## Finding the share of Sr replaced by Zr that gives SrCd (CsCl type) a chosen lattice parameter a

Let me now determine at which share of Sr replaced by Zr the lattice parameter a of SrCd (CsCl type) equals 3.9957 Å to within 0.0040 Å. I calculate it with PET-OMat-S, running UPET 0.3.1. Keep in mind that the only settings I am able to compute are 0, 3.7, 6.25 and 12.5 %.

I begin at 3.7 %, which gives 4.0489 Å. That is too high, and a single run does not tell me which way to go, so I try 6.25 % next. This gives 4.0314 Å. A straight line through the last two runs reaches the target at about 11.5 %. The nearest setting available is 12.5 %, which gives 3.9948 Å. That meets the target 3.9957 Å within the tolerance, and I stop.